# Screening crystals that contain molybdenum by elastic constant C13

This memo tracks a search through 15 crystals that contain molybdenum for an elastic constant C13 of 36.08 GPa, within 8.00 GPa. Each candidate is run separately with PET-OMAD-S in UPET 0.3.1.

Here is the volume per atom of each candidate, taken from earlier calculations:

| candidate | structure | volume per atom (Å³) |
|---|---|---|
| NaMo3O9 | P6/mmm | 13.774 |
| TiNb2Mo3N6 | P3m1 | 10.014 |
| TaMoN | P3m1 | 12.545 |
| CaMoS4 | I4_1/a | 22.862 |
| WMoN2 | P-3m1 | 9.884 |
| WMo3 | P4/mmm | 15.422 |
| AlMoN2 | P4/mmm | 9.321 |
| MoSiGe | I4mm | 14.030 |
| ZrMoN2 | P-3m1 | 10.833 |
| CuRuMo2 | P4mm | 13.940 |
| W4MoN5 | P-6m2 | 10.064 |
| AlMo3C2 | P6_3/mmc | 12.105 |
| TaMo2B6 | P6/mmm | 8.751 |
| ZrMo3C2N2 | P-3m1 | 10.671 |
| In6MoO12 | R-3 | 12.330 |

Earlier work on crystals that contain molybdenum gives a useful rule of thumb: larger volume per atom, mostly lower elastic constant C13. That is what steers the next pick. First up is W4MoN5, with an elastic constant C13 of 280.70 GPa. Since the value is too high, we try CaMoS4, which has a larger volume per atom of 22.862 Å³. Result: 32.34 GPa. So this is the one, and the search ends here.